Volume per atom of MgZn2O3 (Cm) as a function of share of Zn replaced by Cd

At which share of Zn replaced by Cd does the volume per atom of MgZn2O3 (Cm) come to 12.1 Å³, within a tolerance of 0.1 Å³? This is established through calculations with PBE+D3 using SIESTA 5.4.2. For this purpose, computations are limited to the values 0, 25, 50, 75 and 100 %.

The search begins at 75 %, where the result is 14.3 Å³. The result lies above the target. Since one run alone does not show which way to go, a further calculation follows at 100 %. It yields 15.1 Å³. A straight line fitted to the last two values meets the target at approximately 6 %. The run at 0 %, the setting closest to this estimate, returns 12.2 Å³. The value falls within the accepted tolerance, which brings the search to an end after three runs.

The runs described above are listed in the following table in the order in which they were carried out.

```
share replaced (%)  volume per atom (Å³)
75                                  14.3
100                                 15.1
0                                   12.2
```